## Matching a target formation energy within a set of crystals that contain zinc

Which of 10 crystals that contain zinc has a formation energy of −1.344 eV/atom, within 0.050 eV/atom? To answer this, we run PBEsol calculations in Quantum ESPRESSO, one candidate at a time. The table below lists the mean nearest-neighbour distance for each candidate, taken from earlier calculations.

| candidate | structure | mean nearest-neighbour distance (Å) |
|---|---|---|
| ZnNi | CsCl type | 2.459 |
| Zn3Cd2HgS6 | Pm | 2.381 |
| ZnPt | P4/mmm | 2.649 |
| ZnHg2Te3 | I-4m2 | 2.735 |
| MgZn3S4 | P3m1 | 2.330 |
| Zn3CdO4 | P-43m | 2.004 |
| Zn2GeSnO6 | C2/m | 1.914 |
| Mn3ZnN | Pm-3m | 2.018 |
| Ti2ZnNiO6 | R3 | 1.901 |
| Zn5TeS4 | R3m | 2.341 |

The choice follows a trend from earlier results. In crystals that contain zinc, the formation energy is mostly higher when the mean nearest-neighbour distance is larger.

We begin the search with ZnHg2Te3. Its formation energy comes out as −0.197 eV/atom. With the result above the target, we turn to a smaller mean nearest-neighbour distance. The candidate Zn5TeS4 has a mean nearest-neighbour distance of 2.341 Å and gives −0.686 eV/atom. Since the last value is too high, the next candidate is Mn3ZnN, with a smaller mean nearest-neighbour distance of 2.018 Å. We obtain −0.314 eV/atom. For Mn3ZnN, the result departs from the target, which the rule of thumb does not predict. Other factors besides the mean nearest-neighbour distance play a role, so we continue. To bring the result down, we look for a crystal with a smaller mean nearest-neighbour distance. Zn2GeSnO6, at 1.914 Å, gives −1.600 eV/atom. To raise the result, we look for a crystal with a larger mean nearest-neighbour distance. Zn3CdO4, at 2.004 Å, gives −1.326 eV/atom. The result falls within the tolerance, so this is the crystal the search is after.